Finding the strain along [001] under uniaxial stress that gives InCuAg (I4mm) a chosen Fermi velocity

This search looks for the strain along [001] under uniaxial stress that gives InCuAg (I4mm) a Fermi velocity of 12.20 ×10⁵ m/s. The tolerance is 0.01 ×10⁵ m/s. Each run uses PBEsol in SIESTA 5.4.2. Only -0.5, 0, +0.5 and +1 % can be used. Other settings are not available for runs.

The first run is at 0 %. It gives 12.06 ×10⁵ m/s. The value is below the target. One run does not show which way to go. So a second run is made at -0.5 %, giving 12.04 ×10⁵ m/s. The change made things worse. A run on the opposite side, at +0.5 %, gives 12.11 ×10⁵ m/s. The target is still ahead in the same direction. The next setting is +1 %. It yields 12.20 ×10⁵ m/s. The target is met. The search ends here, after four runs.

The table lists all runs described above. They appear in the order they were made.

| strain (%) | mean Fermi velocity (×10⁵ m/s) |
|---|---|
| 0 | 12.06 |
| -0.5 | 12.04 |
| 0.5 | 12.11 |
| 1 | 12.20 |